Finding a chosen band gap among crystals that contain silicon

The target is a band gap of 4.10 eV, within 0.20 eV. There are 16 crystals that contain silicon to choose from. Candidates are calculated one by one, using mBJ in VASP 6.6.1. These calculations used fixed structures. They had been relaxed earlier with PBE. The mean atomic mass is already available for all candidates. The table gives it.

```
candidate  structure  mean atomic mass (u)
Si4GeSnN8         Pm                 29.70
Si2GeN4          R3m                 26.40
SiSnSe4         Fmm2                 77.11
MgSiO3           R-3                 20.08
TiSiO4       P-42_1m                 23.32
Mg2SiGeO6         Cm                 24.53
TiSi5C6         P3m1                 21.70
Si3Ge5            Cm                 55.93
Ba3SiSe        Pm-3m                103.81
Mg2SiSnO6         Cm                 29.14
Si3Ge3N8         P-6                 29.59
SiGeC2O8          P1                 21.06
ZrSi2O6         C222                 27.04
TiSi2N4        I-42d                 22.87
SiGeSn2O8        P-1                 38.84
SiGe3O8         Immm                 31.16
```

Earlier results cover crystals that contain silicon. In them, the band gap is mostly smaller where the mean atomic mass is higher. This helps decide which candidate to try. Start with SiGeSn2O8. The calculation gives 2.87 eV. That is too low. So the next crystal should have a lower mean atomic mass. The choice is Mg2SiGeO6, with a mean atomic mass of 24.53 u. It gives 4.94 eV. Draw a straight line through the last two results. It reaches the target near a mean atomic mass of 30.34 u. The closest remaining candidate is Si4GeSnN8, with 29.70 u. Its result is 3.78 eV. The last two results define a straight line. That line meets the target at a mean atomic mass near 28.27 u. So Mg2SiSnO6 is next, at 29.14 u. It yields 4.09 eV. The value lies within the tolerance. The crystal we wanted has been found.